The question is at which share of Co replaced by Pd the lattice parameter c of Co (hcp) reaches 3.96 Å, within 0.03 Å. This can be answered with calculations using PBEsol in VASP. Of all the settings one might want, only 0, 37.5, 50, 75 and 100 % can actually be computed.

At 75 % the result is 4.38 Å. That is too high, and from one run alone it is not clear which way to go, so a second run is made at 50 %. It gives 4.22 Å. The linear estimate from the last two runs is about 9 %. The nearest setting I can use is 0 %, and it gives 3.96 Å. This result is close enough to 3.96 Å, and the search ends after three runs.

The full list of runs, in the order they were carried out, is below.

| share replaced (%) | c (Å) |
|---|---|
| 75 | 4.38 |
| 50 | 4.22 |
| 0 | 3.96 |